The aim is a crystal among 10 crystals that contain tantalum whose formation energy is -0.812 eV/atom, within 0.040 eV/atom. The formation energy is obtained with PBEsol in the unnamed code for one candidate after another. Earlier calculations provide the volume per atom of all candidates. They are listed here.

| candidate | structure | volume per atom (Å³) |
|---|---|---|
| Ta4Cu3 | P6/mmm | 14.882 |
| Ti6Ta | I4/mmm | 16.666 |
| Ti6Ta5NbAl12 | I4/mmm | 16.082 |
| ZrTaCo4Si4 | Cmmm | 12.752 |
| HfTaNb2C4 | I-4m2 | 11.257 |
| HfTaSi | P4/nmm | 17.397 |
| TaNb | R-3m | 18.138 |
| TiTaW2 | Heusler | 16.043 |
| K2TaNbO6 | P4/mmm | 12.665 |
| TaN | zinc blende | 13.095 |

The choice among crystals that contain tantalum is guided by earlier results. Within crystals that contain tantalum, a larger volume per atom mostly comes with a higher formation energy.

The first candidate is K2TaNbO6, with a formation energy of -2.666 eV/atom. This is too low, so a crystal with a larger volume per atom is next: TaNb, at 18.138 Å³. It gives 0.125 eV/atom. The last two results, joined by a straight line, point to a volume per atom of about 16.301 Å³. Ti6Ta5NbAl12, at 16.082 Å³, is the closest left and gives -0.324 eV/atom. A linear estimate from the last two results gives a volume per atom of about 13.847 Å³. Of the remaining candidates, TaN (13.095 Å³) is closest. It yields -0.787 eV/atom. This crystal satisfies the target, and no further candidates are needed.